The aim is to find the biaxial strain in the (001) plane at which the density of Ge3Sn2Te5 (C2/m) reaches 6.15 g/cm³, within 0.01 g/cm³. This is determined by calculations with MACE-MPA-0 in MACE. Calculations are available only at the following settings: 0, +0.5, +1 and +1.5 %.

An initial calculation at 0 % yields 6.22 g/cm³.

At this stage the result is too high. It is known that stretching a crystal usually lowers its density. The search therefore moves to +1 %, where the calculated value is 6.14 g/cm³.

As this lies within the tolerance, the search terminates here.

Interpolation between the calculated points places the exact value of 6.15 g/cm³ at approximately +0.875 %.